At which strain along [100] under uniaxial stress does WMoO6 (P4mm) have a volume per atom of 13.887 Å³? A deviation of up to 0.008 Å³ is accepted. The search uses PBEsol calculations run in VASP 6.6.1. Only the settings -1.5, 0, +1.5 and +3 % are available for runs.

At 0 %, the first run gives 13.939 Å³. The last result was too high. It follows from physics that stretching a crystal usually gives it more volume. The search accordingly proceeds to -1.5 %. The run gives 13.882 Å³. This value is within the tolerance around the target of 13.887 Å³. The search is complete after two runs.